At which biaxial strain in the (10-10) plane does the mean nearest-neighbour distance of GaIn3Se4 (P3m1) reach 2.6087 Å, within 0.0007 Å? Calculations with PBE+D3(BJ) in the unnamed plane-wave code answer this question. Calculations can only be run at -2, -1, 0, +1 and +2 %.

With the first setting, 0 %, the value is 2.6153 Å. It is known that stretching a crystal usually moves its atoms apart. As the current value is too high, the next setting is −2 %, and it gives 2.6019 Å. A straight line through the last two runs reaches the target at about −1.0 %. The nearest available setting is −1 %, which gives 2.6086 Å. With this, the search is complete after three runs.

Listed in the following table are all runs, in the order they were made.

| strain (%) | mean nearest-neighbour distance (Å) |
|---|---|
| 0 | 2.6153 |
| −2 | 2.6019 |
| −1 | 2.6086 |